# Crystals of space group Cm that contain selenium: search by band gap

The goal is to find, among 15 crystals of space group Cm that contain selenium, one with a band gap of 0.911 eV ± 0.040 eV. Each candidate is calculated with LDA in VASP. All calculations start from structures relaxed with PBE+D3(BJ).

Known values of the mean atomic mass for the candidates:

\begin{tabular}{lr}
\hline
candidate & mean atomic mass (u) \\
\hline
MoSeS & 69.0 \\
Al3GaTeSe3 & 64.4 \\
NbReSe2S2 & 83.5 \\
Mo3TeSe4S & 84.8 \\
ZrSnSe3S & 79.8 \\
TaWSe2S2 & 97.8 \\
Si2SeS3 & 38.6 \\
Hf3SnSe3S5 & 87.6 \\
WMoSe3S & 91.5 \\
PtW2Se2S4 & 94.3 \\
Al2GaIn3Se3S3 & 66.8 \\
Sn4Se3S5 & 72.7 \\
BiSb3Te5Se & 129.1 \\
HfSn3Se3S5 & 77.7 \\
HfSnTeSe3 & 110.3 \\
\hline
\end{tabular}

The choice of candidate follows a trend seen in earlier results for crystals of space group Cm that contain selenium: a higher mean atomic mass mostly comes with a smaller band gap.

1. The search begins with HfSnTeSe3, whose band gap is 0.000 eV.
2. That is too low, so a crystal with a lower mean atomic mass comes next: ZrSnSe3S, with a mean atomic mass of 79.8 u. It gives 0.270 eV.
3. Too low. The next candidate, Al3GaTeSe3, has a lower mean atomic mass of 64.4 u and gives 0.914 eV.

With this result, the sought crystal is found and the search is complete.